## In-plane stress of Fe2CoGe (F-43m) as a function of biaxial strain in the (110) plane

The biaxial strain in the (110) plane at which Fe2CoGe (F-43m) attains an in-plane stress of -8.625 GPa, within 0.700 GPa, is sought through calculations with r2SCAN in GPAW. The computed data cover only the settings -2, -1, +1 and +2 %.

A first calculation at +1 % yields 3.536 GPa. The value so far is too high. Since more stretching needs more tensile stress, the next run uses -1 %, which gives -3.862 GPa. By a straight line through the two latest runs, the target lies at about -2.3 %, so -2 % is next, giving -8.402 GPa. With -8.402 GPa at -2 %, the target of -8.625 GPa is met in three runs.